The search covers 10 crystals of space group Fm-3m, of which one with a formation energy of -2.3753 eV/atom, to within 0.1000 eV/atom, is required. Each candidate is calculated individually with LDA in VASP.

Previous calculations supply the following values of the mean nearest-neighbour distance for the candidates.

```
candidate  mean nearest-neighbour distance (Å)
Ba2ScTaO6                                 2.17
BaLaTi2O6                                 2.12
Ba2SbPS6                                  2.53
CsTlF3                                    2.42
Cs2InTlF6                                 2.35
K2TeCl6                                   2.73
Sr2TiMnO6                                 2.04
Cs2SnCl6                                  2.68
InPt7                                     2.78
K2TaNbO6                                  2.14
```

The choice is guided by a trend in earlier results for crystals of space group Fm-3m: those with a larger mean nearest-neighbour distance mostly show a higher formation energy.

For K2TeCl6, the first candidate, the calculation yields -1.4335 eV/atom.

This result is too high, so a crystal with a smaller mean nearest-neighbour distance is taken next: Ba2SbPS6, with a mean nearest-neighbour distance of 2.53 Å. It gives -1.0064 eV/atom.

Contrary to the rule of thumb, the calculation for Ba2SbPS6 moves the result away from the target, so factors other than the mean nearest-neighbour distance must play a part. The search continues. To lower the result, the search moves to a smaller mean nearest-neighbour distance, selecting Ba2ScTaO6 (2.17 Å). The value obtained is -3.6349 eV/atom.

A straight line through the last two results places the target at a mean nearest-neighbour distance of about 2.34 Å. Of the remaining candidates, Cs2InTlF6 comes closest, with 2.35 Å, and gives -2.7038 eV/atom.

A linear estimate from the last two results suggests a mean nearest-neighbour distance of roughly 2.41 Å. Among the candidates left, CsTlF3 (2.42 Å) is nearest, and its calculation yields -2.4134 eV/atom.

The result matches the target of -2.3753 eV/atom, so this crystal is the one sought.